**Finding a target electronic permittivity among crystals that contain potassium**

Sought here is a crystal among 9 crystals that contain potassium with an electronic permittivity of 4.9, within 0.1. Values come from PBE in VASP, one candidate at a time. Listed below is the minimum direct gap for each candidate, taken from earlier calculations.

```
candidate,structure,minimum direct gap (eV)
KLaHf2O6,Fm-3m,2.7
KLiTa2O6,Pmm2,2.3
KTi2BiO6,P4/mmm,2.2
KCl,rock salt,5.0
K3TiF7,P4/mbm,3.2
K3NaCr2O8,P-3m1,2.9
KNaZn2F6,Fm-3m,3.4
K2CO3,C2/c,3.8
K2IBr,P4/mmm,3.4
```

The choice is guided by earlier results for crystals that contain potassium: where the minimum direct gap is larger, the electronic permittivity is mostly lower.

Starting with K2IBr gives 3.0.

Below target, so the search moves to a smaller minimum direct gap: KLaHf2O6 at 2.7 eV gives 4.9.

That matches the target of 4.9, so this is the crystal the search was looking for. Total: two runs.